## Searching crystals of space group Pmn2_1 for a target Debye temperature

The goal is a Debye temperature of 495 K, within 10 K, among 11 crystals of space group Pmn2_1. We calculate candidates one by one with PBEsol in VASP 6.6.1.

Earlier calculations give the volume per atom for every candidate, as the following table shows.

```
candidate,volume per atom (Å³)
AlCuS2,18.19
OsSnO,15.50
RbNaLi2O2,15.70
AlCuTe2,27.06
GaHO2,7.83
GaAlAs2,22.80
AlCuSe2,21.51
In2PBr,26.63
Ag3PSe4,23.30
HfTiN,13.55
NiRuSiGe,13.26
```

Among crystals of space group Pmn2_1, a larger volume per atom mostly goes with a lower Debye temperature, according to earlier results. This guides which candidate we try.

We start with Ag3PSe4, which gives 168 K. Too low, so we pick NiRuSiGe, with a smaller volume per atom of 13.26 Å³, and get 495 K. This crystal meets the target of 495 K, so the search ends after two runs.